Matching a wanted electron affinity within films with (100) faces that contain germanium

Among 8 films with (100) faces that contain germanium, one is sought whose electron affinity is 3.731 eV within 0.040 eV. Calculations with LDA in VASP are run on one candidate after another. Before the calculations, each structure was relaxed with PBE.

We have the band gap for all candidates from earlier calculations. They are listed here.

| candidate | crystal structure | film | band gap (eV) |
|---|---|---|---|
| Si5Ge(100) | Imm2 | 7.8 Å, H-capped | 1.103 |
| SiGe2Pb(100) | Pmn2_1 | 8.4 Å | 0.179 |
| SiGe2(100) | Pmn2_1 | 8.0 Å, H-capped | 1.146 |
| SiGe5(100) | I-4m2 | 8.1 Å, H-capped | 0.899 |
| LiGeBO4(100) | I-4 | 6.8 Å | 3.275 |
| Si3GeC2(100) | C2 | 10.2 Å | 0.207 |
| SiGe(100) | Pmna | 7.9 Å, H-capped | 1.064 |
| Si2GeC(100) | Pmn2_1 | 6.9 Å | 0.346 |

In earlier results for films with (100) faces that contain germanium, the electron affinity was mostly smaller where the band gap was larger. This helps decide which candidate to try. First up is Si2GeC(100), with an electron affinity of 4.691 eV. Since the result is too high, we turn to SiGe2(100), which has a larger band gap (1.146 eV). It gives 3.545 eV. Drawing a straight line through the last two results, the target should lie near a band gap of 1.016 eV. The closest remaining candidate is SiGe(100) (1.064 eV), which gave 3.667 eV. That is too low, so next is a crystal with a smaller band gap. This is SiGe5(100), at 0.899 eV, and it gives 3.730 eV. This crystal meets the target, and we stop.